Here we want to know what strain along [010] under uniaxial stress brings the volume per atom of TaNbAsP (Pmm2) to 16.39 Å³, within a tolerance of 0.01 Å³. Each step is a calculation with PET-OMAD-S using UPET 0.3.1. In this tutorial, the only settings we can run are -1.6, -0.8, 0, +0.8 and +1.6 %.

Our first try is at +0.8 %, and it gives 16.35 Å³.

So far the value is too low. Since stretching a crystal usually gives it more volume, the next setting should lie on the side this points to, so we try +1.6 %. It gives 16.39 Å³. That is within the tolerance of the target, so the search is finished.